## Setting the volume per atom of FeNi (R-3m) by variation of strain along [0001] under uniaxial stress

A search was made for the strain along [0001] under uniaxial stress that brought the volume per atom of FeNi (R-3m) to 11.24 Å³, within 0.01 Å³, using calculations with EAM in LAMMPS 22 Jul 2025. Runs were possible only at the following settings: -1, -0.5, 0, +0.5 and +1 %.

The search began at +1 %, where the result was 11.31 Å³.

The current value was too high, and because stretching a crystal usually gives it more volume, the search turned to the side this implied. At 0 % the result was 11.24 Å³.

This met the target of 11.24 Å³ within the tolerance, and no further runs were made.